# Finding the strain along [100] under uniaxial stress that gives ScInN2 (P4/mmm) a chosen maximum zone-centre phonon frequency without LO shift

Using PET-MAD-S 1.6 in UPET 0.3.1, we search for the strain along [100] under uniaxial stress at which the maximum zone-centre phonon frequency without LO shift of ScInN2 (P4/mmm) equals 516.22 cm⁻¹, give or take 0.70 cm⁻¹. Calculations are available only at -1.5, -1, -0.5 and 0 %, so the answer has to be one of these settings.

Starting at -1.5 %, we find 508.95 cm⁻¹. Too low at the outermost setting: the remaining candidates all lie on one side. Moving to -0.5 %, we obtain 514.78 cm⁻¹. The step helped but was too small, so we continue to 0 % and find 518.07 cm⁻¹. The results for the adjacent settings -0.5 % and 0 % straddle 516.22 cm⁻¹, and neither is close enough. Of the two, -0.5 % is nearer, giving 514.78 cm⁻¹. Drawing a straight line between the two results, one would expect to reach the target at about -0.28 %.